Finding the strain along [0001] under uniaxial stress that gives GaN (wurtzite) a specified density

At which strain along [0001] under uniaxial stress does the density of GaN (wurtzite) come to 6.030 g/cm³, within 0.005 g/cm³? Calculations with Stillinger-Weber, carried out in LAMMPS, are used to answer this. Only the settings -1.6, -0.8, 0, +0.8 and +1.6 % are available for the runs.

Starting at -1.6 %, the calculation gives 6.102 g/cm³. The result so far is too high, and since stretching a crystal usually lowers its density, the setting -0.8 % is the appropriate next step. It gives 6.078 g/cm³.

The straight line through the two most recent results meets the target at roughly +0.80 %. At +0.8 %, the nearest setting available, the result is 6.030 g/cm³. The result agrees with the target of 6.030 g/cm³ within the tolerance, so the search is complete after three runs.